For CrFe3O6 (R3), the mean nearest-neighbour distance should reach 1.951 Å, within 0.002 Å. The biaxial strain in the (0001) plane needed is found with PBE in Quantum ESPRESSO. Calculations are available only at -2, -1, 0, +1 and +2 %.

At 0 %, the first run gives 1.936 Å.

The value so far is too low. Since stretching a crystal usually moves its atoms apart, the next setting is +2 %, which gives 1.954 Å.

The runs at 0 % and +2 % lie on either side of the target. At +1 %, between them, the value is 1.945 Å.

The target of 1.951 Å falls between the results for the adjacent settings +1 % and +2 %, and neither is within the tolerance. Interpolation gives about +1.7 %. Of the settings available, +2 % is closest, with 1.954 Å.